**Adjustment of share of Sn replaced by Ge toward a set formation energy for SrCaSn (Pnma)**

The aim was to find the share of Sn replaced by Ge at which the formation energy of SrCaSn (Pnma) reached -0.6274 eV/atom, within 0.0030 eV/atom. Calculations with PET-OMat-S in UPET were used. Runs were possible only at 0, 25, 50, 75 and 100 %.

The first run, at 75 %, gave -0.6213 eV/atom. The value was above the target. With a single run the direction was unknown, so a second run followed at 100 %, giving -0.6086 eV/atom. The value went the wrong way. The run at 50 %, on the other side, gave -0.6369 eV/atom. No setting met the tolerance. The target of -0.6274 eV/atom lay between the results for 50 % and 75 %, two neighbouring settings, but neither result came within the tolerance. The closest was 75 %, at -0.6213 eV/atom. A linear interpolation between the two results reached the target at about 65 %.